This section looks for the biaxial strain in the (001) plane that gives SrTiO3 (P4mm) a band gap of 1.820 eV, allowing a tolerance of 0.006 eV. The calculations were carried out with PBEsol in Quantum ESPRESSO 7.5. In practice, runs were possible at the following settings and no others: -0.8, 0, +0.8 and +1.6 %.

I started at 0 %, which gives 1.864 eV. As the value is too high and the right direction is not yet known, the next run was at +1.6 %. It gives 1.769 eV. A linear estimate based on the last two runs gives about +0.74 %. The nearest available setting is +0.8 %, and there the result is 1.817 eV. The result at +0.8 %, 1.817 eV, meets the target of 1.820 eV, and the search was complete after three runs.